Which of 11 crystals that contain oxygen has a mean nearest-neighbour distance of 1.57 Å, within 0.03 Å? The mean nearest-neighbour distance is computed one candidate at a time with MACE-MPA-0 in MACE 0.3.16.

For all candidates the mean atomic mass is known already:

```
candidate                  mean atomic mass (u)
ZrHfNb2O8 (Cm)                            48.63
NaBiO3 (R3c)                              55.99
TiNbO4 (Imm2)                             34.13
LaBi2BrO4 (P4/mmm)                        87.60
GeCO4 (Cc)                                24.77
Li2InRhO4 (P-3m1)                         36.95
ScIn3O6 (P-3m1)                           48.54
KLaTiRuO6 (P4mm)                          42.29
InPbO3 (cubic perovskite)                 74.00
BaTiB2O6 (R-3)                            30.28
Ta2O5 (Pmmn)                              63.13
```

Among crystals that contain oxygen, those with a higher mean atomic mass have mostly had a larger mean nearest-neighbour distance in earlier results. That guides which candidate to try. I started with LaBi2BrO4. Its mean nearest-neighbour distance comes out as 2.47 Å. Since the value is too high, the next candidate is GeCO4, whose mean atomic mass is lower (24.77 u). Result: 1.51 Å. A linear estimate from the last two points gives a mean atomic mass of about 28.70 u. BaTiB2O6 (30.28 u) is nearest and gives 1.58 Å. It matches 1.57 Å, which ends the search after three runs.